Suppose a transverse speed of sound of 3.63 km/s is required, within 0.07 km/s. Which of 12 crystals of two elements provides it? We calculate candidates one at a time, using the unnamed plane-wave code with PBEsol. For every candidate, the mean atomic mass is known in advance:

```
candidate    structure  mean atomic mass (u)
CdO          rock salt                  64.2
Ti2Ta3          I4/mmm                 127.7
Cr5W2             C2/m                  89.7
In2Ni           P4/mmm                  96.1
Ta3Pt            Pm-3n                 184.5
NbAl5             R-3c                  38.0
ScIn3       Cu3Au type                  97.4
Ta8Au           I4/mmm                 182.7
AlCu3       Cu3Au type                  54.4
Nb2F              Fmmm                  68.3
LuNi2      cubic Laves                  97.5
AlAg              R-3m                  67.4
```

For crystals of two elements, a higher mean atomic mass mostly goes with a lower transverse speed of sound, as earlier results show. We use this to choose.

We begin with AlAg and obtain 1.97 km/s. As the value falls short of the target, the next candidate should have a lower mean atomic mass. This is NbAl5, at 38.0 u, which gives 4.71 km/s. By a straight line through the two latest results, the target lies near a mean atomic mass of 49.6 u. Trying AlCu3 (54.4 u) gives 2.68 km/s. In this exercise the search finds no crystal. The results so far, read with the guiding rule, narrow the mean atomic mass of the wanted crystal to the range from 38.0 u to 54.4 u. No untried candidate has a value in that range. The best result, 2.68 km/s, belongs to AlCu3.